### Screening crystals that contain lutetium for a crystal with a given band gap

The task is to pick, from 14 crystals that contain lutetium, a crystal with a band gap of 3.599 eV within 0.200 eV. We calculate the band gap with PBE in ABINIT 10.8.3, one candidate at a time. The table below lists the mean nearest-neighbour distance of each candidate, taken from earlier calculations.

| candidate | structure | mean nearest-neighbour distance (Å) |
|---|---|---|
| LuH2 | fluorite | 2.172 |
| LuYAl2O6 | R32 | 1.966 |
| LuScAl2O6 | P-3m1 | 1.934 |
| LuBe2N2Cl | P-6m2 | 1.991 |
| LuYZnOs | F-43m | 2.977 |
| KLuS2 | R-3m | 2.835 |
| LuAl2GaO6 | R3 | 1.934 |
| LuRu5 | P6/mmm | 2.662 |
| LuYMgOs | F-43m | 3.033 |
| LuAl5 | P6/mmm | 2.780 |
| LuVO4 | I4_1/amd | 1.809 |
| LuPO4 | I4_1/amd | 1.676 |
| LuB2 | P6/mmm | 2.119 |
| LuAsO4 | I4_1/amd | 1.804 |

Earlier results help here. Among crystals that contain lutetium, those whose mean nearest-neighbour distance is larger mostly have a band gap that is smaller, and this guides the choice.

For LuYZnOs, the first candidate, the result is 0.000 eV.

The value lies below the target, so the next candidate should have a smaller mean nearest-neighbour distance. We choose LuH2 (2.172 Å) and obtain 0.000 eV.

Since the result is too low, we move to LuPO4, whose mean nearest-neighbour distance of 1.676 Å is smaller. Its result is 5.887 eV.

A linear estimate from the last two results suggests a mean nearest-neighbour distance near 1.869 Å. The closest remaining candidate is LuVO4, at 1.809 Å, which yields 2.923 eV.

Following a straight line through the previous two results leads to a mean nearest-neighbour distance of about 1.779 Å, so the next candidate is LuAsO4, at 1.804 Å. It gives 3.663 eV.

This is the crystal that was sought, so the search ends here.